Target: a formation energy of 0.2010 eV/atom, within 0.0300 eV/atom. Candidates: 11 crystals that contain silicon. Each is calculated in turn with SevenNet-l3i5 in SevenNet. The table below gives the volume per atom of every candidate. These values come from earlier calculations.

| candidate | structure | volume per atom (Å³) |
|---|---|---|
| La2MnCoSiGe | Pm | 20.65 |
| SiGe7 | Amm2 | 23.27 |
| CoPdPt2Si4 | Pm | 14.39 |
| PdPtSi | Pm | 14.66 |
| W2MoSi6 | C2/m | 13.68 |
| Zr3SiO8 | P2/m | 11.97 |
| CoRu3Si8 | Pm-3m | 14.72 |
| SiSn3 | I-42d | 25.31 |
| Zr2V2SiGe | P4mm | 16.79 |
| HfTaSi | Ima2 | 17.44 |
| Si2Ge3Sn | Imm2 | 24.01 |

Earlier results for crystals that contain silicon show that a larger volume per atom mostly goes with a higher formation energy. This guides the choice.

1. The search starts with Zr2V2SiGe. The result is -0.7256 eV/atom.
2. This is too low. The next candidate is La2MnCoSiGe, whose volume per atom is larger, at 20.65 Å³. It gives -0.5896 eV/atom.
3. Below the target. A larger volume per atom is needed, so SiSn3 comes next, with 25.31 Å³. Its result is 0.1884 eV/atom.

This crystal meets the target. Done.